Searching films that contain aluminium for a target band gap

Among 9 films that contain aluminium, I looked for one with a band gap of 0.80 eV, within 0.04 eV. I calculated the band gap with PBEsol in VASP, one candidate at a time.

The table below lists the mean nearest-neighbour distance of each candidate, taken from earlier calculations.

| candidate | crystal structure | film | mean nearest-neighbour distance (Å) |
|---|---|---|---|
| AlInCdO4(11-20) | R3m | 5.0 Å | 1.942 |
| Al3Sb2P(100) | Imm2 | 10.5 Å | 2.454 |
| Al3In2(110) | – | 7 Å, In at the surface | 2.814 |
| Al2CoAg(110) | – | 8 Å, Al at the surface | 2.490 |
| Al3Au4Ge(001) | – | 12 Å, Ge at the surface | 2.575 |
| Sc2AlGaN4(11-20) | P3m1 | 6.6 Å | 1.920 |
| TiAl2Cu(100) | Pmn2_1 | 6.2 Å | 2.564 |
| Al3NiPt(11-20) | P3m1 | 8.2 Å | 2.450 |
| AlIn2Sb2As(010) | Imm2 | 6.6 Å | 2.665 |

Earlier results show that, among films that contain aluminium, a larger mean nearest-neighbour distance mostly goes with a smaller band gap. This guided which candidate I tried next.

For the first candidate, TiAl2Cu(100), I obtained 0.00 eV. That is too low, so I moved to a crystal with a smaller mean nearest-neighbour distance: Al3NiPt(11-20), at 2.450 Å. It gave 0.00 eV. The result was below the target, so the next run was AlInCdO4(11-20), with its smaller mean nearest-neighbour distance of 1.942 Å. It gave 0.99 eV. After three runs, I stopped the search without a match. Judging from the results so far and the rule that guided the search, the wanted crystal should have a mean nearest-neighbour distance between 1.942 Å and 2.450 Å, but none of the untried candidates lies in that range. The closest result was that of AlInCdO4(11-20), at 0.99 eV.